Problem: which of 17 films that contain hydrogen has an ionisation energy of 8.7 eV, within 0.2 eV? The ionisation energy is calculated for one candidate at a time with r2SCAN in VASP.

Here are the candidates together with their band gap, taken from earlier calculations.

```
candidate       crystal structure    film  band gap (eV)
InHO2(100)                 Pmn2_1   6.7 Å          2.208
BaH2(100)                    Pnma   9.9 Å          3.214
H4NF(10-10)                P6_3mc  11.3 Å          6.411
KH2N(100)                P4_2/ncm   9.9 Å          2.548
NaLiSiH6(110)               F-43m  10.0 Å          2.409
CaH2(010)                    Pnma   3.5 Å          4.090
Na2PtH6(110)                Fm-3m   7.7 Å          4.174
KHF2(100)                  I4/mcm  10.9 Å          7.821
SrH2(001)                    Pnma  14.4 Å          3.560
LaHS(100)                  P4/nmm  16.3 Å          0.875
CdHClO(11-20)              P6_3mc   5.5 Å          3.465
AgHF2(11-20)                 R-3m   7.4 Å          2.326
NaHO(010)                  P2_1/m  15.2 Å          3.057
SrAlSnH(11-20)               P3m1   4.5 Å          0.517
Cs3HF2(001)                  Immm   6.4 Å          3.348
Li4HN(001)                 I4_1/a   9.8 Å          1.191
NaH(110)                rock salt   6.8 Å          3.459
```

For films that contain hydrogen, a larger band gap mostly goes with a higher ionisation energy, as earlier results show. We use this to choose.

We begin with KH2N(100) and obtain 3.8 eV.

Too low, then. Next is KHF2(100), whose band gap of 7.821 eV is larger, and it yields 8.7 eV.

This is the crystal we were looking for, so the search ends.